## Which pressure brings Nb3VN4 (R-3m) to the wanted density?

The task is to find the pressure that brings the density of Nb3VN4 (R-3m) to 8.148 g/cm³, within 0.020 g/cm³. Calculations with PBE in VASP answer it. We restrict the search to 0, 4, 8 and 16 GPa, since the setup allows runs at these settings only.

The first run, at 0 GPa, gives 7.776 g/cm³. The result so far is too low. Since pressure raises the density, the search moves to 8 GPa, which gives 7.971 g/cm³. Drawing a straight line through the last two results, we expect the target at about 15.3 GPa. The closest setting we can use is 16 GPa, which gives 8.153 g/cm³. The result matches 8.148 g/cm³ within the tolerance, and the search stops after three runs.

All runs so far appear in the following table in the order in which they were made.

| pressure (GPa) | density (g/cm³) |
|---|---|
| 0 | 7.776 |
| 8 | 7.971 |
| 16 | 8.153 |